Among 9 crystals that contain lithium, I look for one whose density is 3.154 g/cm³ within 0.060 g/cm³. Each candidate gets its own PBE calculation in VASP 6.6.1. The table below lists the mean atomic mass of each candidate, which is already known.

\begin{tabular}{lrr}
\hline
candidate & structure & mean atomic mass (u) \\
\hline
Na3Li2Ag3Se4 & Cm & 60.2 \\
NaLi6BiO6 & R-3m & 26.4 \\
LiFeC2O6 & R32 & 18.3 \\
LiVS3 & R3c & 30.8 \\
LiMnF3 & R-3c & 23.8 \\
LiScNb2O6 & P4/mmm & 33.4 \\
LiNbO3 & P4/mbm & 29.6 \\
Li2BiSbO6 & Amm2 & 44.1 \\
LiPC2O6 & R32 & 15.8 \\
\hline
\end{tabular}

The choice follows what earlier results show for crystals that contain lithium, namely that the density tends to rise with the mean atomic mass.

1. The first candidate is LiPC2O6, with a density of 2.557 g/cm³.
2. The result is below the target. Next is NaLi6BiO6, with a higher mean atomic mass of 26.4 u, which gives 4.056 g/cm³.
3. From the last two results, a linear estimate puts the target at a mean atomic mass of about 20.0 u. Among the remaining crystals, LiFeC2O6 is closest with 18.3 u. It gives 3.017 g/cm³.
4. A linear estimate from the last two results gives a mean atomic mass of roughly 19.4 u. The closest remaining candidate is LiMnF3 (23.8 u), which yields 3.233 g/cm³.

I did not find a suitable crystal. Based on the results and the guiding rule, the target of 3.154 g/cm³ calls for a mean atomic mass between 18.3 u and 23.8 u, and the candidates not yet computed all lie outside that range. Over four runs, the closest result was for LiMnF3, with 3.233 g/cm³.